There are 10 point defects in crystals that contain arsenic to choose from. We want one whose change in volume per atom is −0.413 %, within 0.100 %, and we calculate one candidate at a time with MACE-MPA-0 in MACE.

The distance to the site's neighbours of each candidate has been calculated before. These results are collected below.

```
candidate    crystal structure                      defect  mean distance to neighbours (Å)
MgSnAsP             I2_12_12_1  Te-doped, cell of 32 atoms                            2.843
Ga2SbAs                  P-4m2  Se-doped, cell of 32 atoms                            2.613
Al3Ga3SbAs5               P3m1                    8.33% Si                            2.523
Al5Sb4As                   R3m  Si-doped, cell of 40 atoms                            2.463
GaAs                  wurtzite  Cl-doped, cell of 48 atoms                            2.725
Nb2AsC                P6_3/mmc  Bi-doped, cell of 32 atoms                            2.843
Ga3AlAs4                  Amm2  Si-doped, cell of 32 atoms                            2.424
GaIn2Sb2As                P3m1                    8.33% Pb                            2.937
AlInSbAs                  P3m1  Zn-doped, cell of 36 atoms                            2.616
Al5InAs6                 P-3m1                      20% Pb                            3.212
```

A trend from earlier results guides the choice. Among point defects in crystals that contain arsenic, those whose distance to the site's neighbours is larger mostly have a change in volume per atom that is larger.

We begin with Cl-doped GaAs. Its change in volume per atom comes out as 0.149 %. That is too high, so next we pick a crystal with a smaller distance to the site's neighbours: Zn-doped AlInSbAs, at 2.616 Å. It gives 0.111 %. We are above the target, so the next crystal should have a smaller distance to the site's neighbours. Al3Ga3SbAs5 with 8.33% Si fits, with 2.523 Å, and gives −0.386 %. We are now within the tolerance, so this is the crystal the search was meant to find.